The aim here is to find the strain along [001] under uniaxial stress at which InNi2Sb (Pmn2_1) has a density of states near the Fermi level of 0.454 states/eV per atom, within 0.005 states/eV per atom, using LDA calculations in VASP. The permitted settings are fixed at -4.5, -3, -1.5 and 0 %, and no other values can be requested.

A first calculation at 0 % returns 0.358 states/eV per atom. With the first run at the limit of the range giving too low a value, the remaining settings all lie on one side of it. Of these, -1.5 % is taken next. The result is 0.381 states/eV per atom. The last step went the right way but not far enough, so the next run is at -3 %. It gives 0.419 states/eV per atom. A linear estimate from the last two results puts the target at roughly -4.4 %, so the next run is at -4.5 %. It gives 0.454 states/eV per atom. This lies within the tolerance, so the search ends.